Finding a crystal with a target mean nearest-neighbour distance among crystals that contain molybdenum

Among 12 crystals that contain molybdenum, I looked for one with a mean nearest-neighbour distance of 2.640 Å (within 0.030 Å), calculating candidates one by one with PBEsol in VASP. For guidance, the table gives the known mean atomic mass of every candidate.

```
candidate         mean atomic mass (u)
W5Mo2N7 (P-6m2)                   86.4
ZrTi3Mo4Si8 (C2)                  52.7
LuVMo2 (P2/m)                    104.5
TaW2MoC4 (Amm2)                   86.6
MoSiGe (Pmc2_1)                   65.6
NbVWMoO10 (Pmm2)                  41.7
InMo4S8 (F-43m)                   58.1
TiMo (Cmmm)                       71.9
Mn2MoSiO7 (Cm)                    31.4
W3Mo2Si10 (Fmmm)                  68.3
Hf2NbMoO8 (Amm2)                  56.2
Mo2B (I4/mcm)                     67.6
```

The choice of the next candidate is guided by earlier results for crystals that contain molybdenum, in which a higher mean atomic mass mostly coincided with a larger mean nearest-neighbour distance.

Starting with Mn2MoSiO7, the result is 1.766 Å. Since the result is below the target, I chose a crystal with a higher mean atomic mass, namely TaW2MoC4 (86.6 u), which gave 2.196 Å. The value is too low. Moving to a higher mean atomic mass, the next candidate was LuVMo2, with 104.5 u, and it gave 2.647 Å. This crystal is therefore the one that was sought.